# Search for a target bulk modulus among crystals of four elements

This search aims to identify, among 12 crystals of four elements, one whose bulk modulus equals 77.26 GPa within 7.00 GPa. The bulk modulus of each candidate is computed individually with PET-OMAD-S in UPET.

For each candidate, the volume per atom has already been calculated. The values are as follows.

| candidate | volume per atom (Å³) |
|---|---|
| Zr3Hf5C2N6 (Pm) | 11.8 |
| Cd4Ge4As3P5 (Cm) | 23.8 |
| TiVW2O8 (Cmm2) | 10.5 |
| Mg2Zn3Te3Se2 (R3m) | 27.4 |
| CuAg4AuSn6 (R-3) | 21.8 |
| Al2B3P4N (Cm) | 15.3 |
| Al5Ga3As4P4 (Cm) | 22.0 |
| ZnCu2PbS4 (Pmn2_1) | 20.1 |
| SrCaRu4P4 (Cmmm) | 16.7 |
| Al3SbAsP (Cm) | 23.9 |
| Ba3In2O5F2 (I4/mmm) | 16.6 |
| VW3Si7Ge (I4mm) | 13.4 |

Earlier results show a trend for crystals of four elements: those with a larger volume per atom mostly have a lower bulk modulus. Candidates are chosen with this in mind.

1. For Mg2Zn3Te3Se2, the first candidate, the result is 46.40 GPa.
2. Since the value falls short of the target, the next candidate should have a smaller volume per atom. The calculation for Al3SbAsP, whose volume per atom is 23.9 Å³, gives 64.77 GPa.
3. On a linear estimate from the last two results, the target corresponds to a volume per atom of about 21.5 Å³. The nearest remaining candidate is CuAg4AuSn6, with 21.8 Å³. It gives 73.32 GPa.

This satisfies the tolerance, so the crystal is the one sought. The search required three runs in total.